### Adjusting the pressure to set the band gap of Si7Ge (Amm2)

At which pressure does the band gap of Si7Ge (Amm2) reach 0.947 eV, within 0.005 eV? Calculations with HSE06@PBE in GPAW answer this. Before these calculations were made, the structures were relaxed with PBEsol, a different method. Calculations are available only at the following settings: 0, 1.5, 3, 4.5 and 6 GPa.

Starting at 0 GPa, we find 1.052 eV.

A value that is too high at the very edge of the range leaves only one side to search. Of the settings on that side, 1.5 GPa comes next. It gives 1.026 eV.

A straight line through the last two runs reaches the target at about 6.1 GPa. The nearest setting available is 6 GPa, which gives 0.947 eV.

The target of 0.947 eV is thus met within the tolerance, and the search ends.

The following table summarizes the runs just described, listed in the order in which they were made.

| pressure (GPa) | band gap (eV) |
|---|---|
| 0 | 1.052 |
| 1.5 | 1.026 |
| 6 | 0.947 |